Calculations with PBE in the unnamed plane-wave code determine the uniaxial strain along z at which the volume per atom of KI (rock salt) comes to 45.95 Å³, within 0.05 Å³. Calculations are available only at -3, -2.5, -2, -1.5, -1, -0.5, 0, +0.5, +1, +1.5, +2, +2.5 and +3 %.

At −3 %, the first result is 44.93 Å³. The current value is too low. It is known that stretching a crystal usually gives it more volume, so the search moves to −0.5 % and obtains 46.08 Å³. By a straight line through the last two results, the target lies at about −0.78 %. Run at the nearest setting, −1 %: 45.85 Å³. Between the neighbouring settings −1 % and −0.5 %, the results pass the target 45.95 Å³ without either coming within the tolerance. Setting −1 % comes closest, with 45.85 Å³. By linear interpolation the target would be reached at about −0.78 %.